# Finding the biaxial strain in the (11-20) plane that sets the minimum direct gap of SiO2 (P6_222)

Calculations with HSE06@PBE in GPAW are used to locate the biaxial strain in the (11-20) plane at which the minimum direct gap of SiO2 (P6_222) equals 7.651 eV to within 0.010 eV. Lattice parameters and atomic positions were fixed at the values from an r2SCAN relaxation. Runs are available only at -2, -1, 0, +1 and +2 %.

At 0 %, the starting point, the result is 7.726 eV. Since the result lies above the target and the direction of change is not yet known, a second run follows at -2 %: 7.813 eV. A straight line through the last two runs reaches the target at about +1.7 %. The nearest available setting, +2 %, gives 7.553 eV. The target lies between the results at 0 % and +2 %, so the next run is at +1 %, which gives 7.650 eV. The value falls inside the tolerance, and the search ends here. Linear interpolation between the runs places the exact value of 7.651 eV at about +0.99 %.

The table below lists all runs described above in the order in which they were made.

```
strain (%)  minimum direct gap (eV)
0                             7.726
-2                            7.813
2                             7.553
1                             7.650
```